Among 14 crystals that contain indium, we look for one whose band gap is 2.99 eV, to within 0.10 eV. Each candidate is calculated in turn with PBE0, using VASP. All crystal structures were first relaxed with a different method, namely r2SCAN, and then used in these calculations.

Before any calculation, we have the mean atomic mass of each candidate, as listed below.

| candidate | mean atomic mass (u) |
|---|---|
| In5As4N (I-4m2) | 88.78 |
| LaSc6InN8 (C2/m) | 39.72 |
| InAlN2 (R3m) | 42.45 |
| InBN2 (P3m1) | 38.41 |
| In2SbAs (P-4m2) | 106.58 |
| Al4In2As3P3 (Cm) | 54.60 |
| Al2InP2N (Pm) | 40.79 |
| ScAl2InN4 (I-4m2) | 33.72 |
| NaIn2AgSe4 (Pc) | 84.55 |
| ScInCd2O5 (P6_3/mmc) | 51.62 |
| GaIn2N3 (I4/mmm) | 56.90 |
| AlIn3Sb4 (P-43m) | 107.31 |
| AlGa2InSb4 (P3m1) | 96.04 |
| In5SbP4 (I-4m2) | 81.98 |

Earlier results for crystals that contain indium show that those with a higher mean atomic mass mostly have a smaller band gap. This guides the choice of the next candidate.

The first candidate is ScAl2InN4, whose band gap comes out as 3.90 eV.

This is too high, so the next candidate should have a higher mean atomic mass: Al4In2As3P3, with a mean atomic mass of 54.60 u. It gives 2.63 eV.

A linear estimate from the last two results places the target near a mean atomic mass of 48.68 u. The closest candidate left is ScInCd2O5, with 51.62 u. It yields 3.04 eV.

This crystal satisfies the search, which ends here after three runs.